### Search among point defects in crystals that contain phosphorus for a given maximum gap near the Fermi level

Target: a maximum gap near the Fermi level of 4.09 eV, within 0.10 eV, among 10 point defects in crystals that contain phosphorus. Each candidate is calculated in turn with PBE in VASP. Each candidate's change in volume per atom, as obtained in earlier calculations, is given in the table.

| candidate | crystal structure | defect | change in volume (%) |
|---|---|---|---|
| BaCd2P2 | P-3m1 | Si-doped, cell of 30 atoms | 0.5 |
| BaSr2P2O8 | R-3m | Y-doped, cell of 26 atoms | 1.1 |
| BP | I-4m2 | Be-doped, +1.5% biaxial strain in the (001) plane, cell of 32 atoms | 0.6 |
| AlGaSbP | I2_12_12_1 | 12.5% Ge | 0.8 |
| GaAlP2 | R3m | Ge-doped, cell of 28 atoms | 0.4 |
| AlIn5P6 | Pm | Cd-doped, cell of 24 atoms | -0.2 |
| Al4AsP3 | Amm2 | Hg-doped, cell of 32 atoms | 1.3 |
| GaBP2 | P-4m2 | Zn-doped, cell of 32 atoms | -0.6 |
| Mg2CdAsP | P3m1 | Cu-doped, cell of 30 atoms | -1.9 |
| Li3PO4 | Pmn2_1 | Sn-doped, cell of 32 atoms | 5.6 |

The choice is guided by earlier results for point defects in crystals that contain phosphorus: where the change in volume per atom is larger, the maximum gap near the Fermi level is mostly larger as well. Sn-doped Li3PO4 comes first and gives 4.29 eV. The value is above the target. A candidate with a smaller change in volume per atom, Y-doped BaSr2P2O8 at 1.1 %, gives 4.04 eV. With the target of 4.09 eV met within tolerance, this crystal ends the search. In total, two runs were made.